The question is which of 13 crystals of two elements has a density of 3.57 g/cm³, within 0.30 g/cm³. I calculated candidates one at a time using vdW-DF-cx in VASP 6.6.1.

Known mean atomic mass of the candidates:

\begin{tabular}{lr}
\hline
candidate & mean atomic mass (u) \\
\hline
VPt2 (Immm) & 147 \\
SiC (zinc blende) & 20 \\
RuMo (WC type) & 99 \\
ZnO (rock salt) & 41 \\
WSe2 (P6\_3/mmc) & 114 \\
ScBi (rock salt) & 127 \\
InN (wurtzite) & 64 \\
FePd (P4/mmm) & 81 \\
SnTe (rock salt) & 123 \\
SiSe2 (CdI2 type) & 62 \\
HfN (zinc blende) & 96 \\
SiGe (wurtzite) & 50 \\
MnAl2 (fluorite) & 36 \\
\hline
\end{tabular}

The choice follows a trend seen earlier among crystals of two elements, where a higher mean atomic mass mostly goes with a higher density. I started with FePd, which gives 10.18 g/cm³. Since the result is above the target, I picked SiC, with a lower mean atomic mass of 20 u. Its result is 3.19 g/cm³. From a linear estimate over the last two runs, the mean atomic mass should be about 23 u. The closest remaining candidate is MnAl2 at 36 u, which gives 3.60 g/cm³. That is close enough to 3.57 g/cm³, so the search ends with this crystal.